Among 14 crystals that contain rhenium, the one with a volume per atom of 21.01 Å³, within 0.50 Å³, was sought. The volume per atom was calculated for one candidate at a time at the r2SCAN+rVV10 level with the unnamed plane-wave code.

The following table gives the known mean atomic mass for each candidate.

| candidate | structure | mean atomic mass (u) |
|---|---|---|
| CdRe3Ge2 | P6/mmm | 136.05 |
| Re3WO12 | Pmm2 | 58.40 |
| Pt2Re2Te7Se | P3m1 | 144.56 |
| ReW3Te4Se4 | P3m1 | 130.33 |
| ReMo3Te8 | Pmm2 | 124.57 |
| Re2WTe2Se2S2 | P3m1 | 114.84 |
| Re2W2Te7Se | P3m1 | 142.69 |
| Li2ReCl6 | R-3 | 45.87 |
| Mn2CdReGe2 | Cccm | 92.29 |
| ReMo3O12 | Pm | 41.63 |
| ReMo3S8 | Pmm2 | 60.88 |
| CoRe3 | P6_3/mmc | 154.39 |
| ReMoO6 | P42_12 | 47.27 |
| Ag2ReCl6 | R-3 | 68.29 |

Candidates were selected with the help of earlier results for crystals that contain rhenium, which show that a higher mean atomic mass mostly coincides with a larger volume per atom.

1. For ReMo3Te8, the first candidate, the volume per atom was calculated as 25.61 Å³.
2. A crystal with a lower mean atomic mass was required, since the result was too high. For Mn2CdReGe2, with 92.29 u, the calculation yielded 17.60 Å³.
3. A straight line through the last two results put the target at a mean atomic mass of about 106.03 u. Of the candidates left, Re2WTe2Se2S2 came nearest, at 114.84 u, and gave 21.24 Å³.

This crystal is therefore the one that was sought, and the search was ended.